### Tuning the minimum direct gap of ZnS (zinc blende) by biaxial strain in the (001) plane

For ZnS (zinc blende) I looked for the biaxial strain in the (001) plane that gives a minimum direct gap of 1.853 eV, accepting a deviation of up to 0.010 eV. The calculations were done with LDA in CP2K 2026.2. I can run the calculation at -1.2, 0, +1.2 and +2.4 % and at no other setting.

The first run, at 0 %, gives 2.062 eV. The value is above the target. With only one point I cannot tell which way to move, so I ran a second calculation at +2.4 %, which gives 1.855 eV. The result is within tolerance of the target, so no further runs are needed. Total: two runs.